### Search for a target maximum zone-centre phonon frequency without LO shift among crystals that contain cadmium

Which of 13 crystals that contain cadmium has a maximum zone-centre phonon frequency without LO shift of 339.6 cm⁻¹, to within 20.0 cm⁻¹? The maximum zone-centre phonon frequency without LO shift is obtained candidate by candidate from MACE-MPA-0 calculations in MACE 0.3.16.

Earlier calculations give the volume per atom of each candidate, as listed in the following table.

```
candidate    structure  volume per atom (Å³)
Ba3CdSn4O12       Pmm2                14.239
Cr2CdS4         spinel                19.648
MgCdCu2O4           Pm                12.992
CdGeN2            R-3m                16.715
Li2CdSi2Sn         R3m                20.408
ZnAl3GaCdO8        R3m                10.549
Mg2ZnCdTe4          Cm                34.021
CdSnO3          Pca2_1                12.875
La6InCdC2       P4/mmm                27.771
LaCd2Ge2         P-3m1                25.624
VCdO3             Cmmm                17.004
MgZn2Cd2Te5       C2/m                26.712
MgZn2Cd2Te5        R3m                33.526
```

Earlier calculations on crystals that contain cadmium indicate that volume per atom and maximum zone-centre phonon frequency without LO shift mostly move in opposite directions: a larger volume per atom usually accompanies a lower maximum zone-centre phonon frequency without LO shift. The candidates are chosen accordingly.

The search begins with MgCdCu2O4, whose maximum zone-centre phonon frequency without LO shift comes out as 500.2 cm⁻¹.

Since the result is too high, VCdO3 is chosen next for its larger volume per atom (17.004 Å³). Its calculation yields 839.6 cm⁻¹.

The result for VCdO3 moved away from the target, contrary to the rule of thumb, so the volume per atom does not determine the outcome alone. The search continues. A result above the target calls for a crystal with a larger volume per atom. The next candidate, MgZn2Cd2Te5 (R3m) (33.526 Å³), gives 256.6 cm⁻¹.

The value lies below the target. The search therefore moves to La6InCdC2, with a smaller volume per atom of 27.771 Å³, and obtains 273.7 cm⁻¹.

As the result falls short of the target, the next candidate has a smaller volume per atom. This is LaCd2Ge2, at 25.624 Å³, which gives 134.2 cm⁻¹.

Contrary to the guide, the result for LaCd2Ge2 lies further from the target. The volume per atom alone does not decide the outcome, so the search proceeds. Since the result is too low, Cr2CdS4 is chosen next for its smaller volume per atom (19.648 Å³). Its calculation yields 351.5 cm⁻¹.

This crystal is therefore the one sought, and the search ends.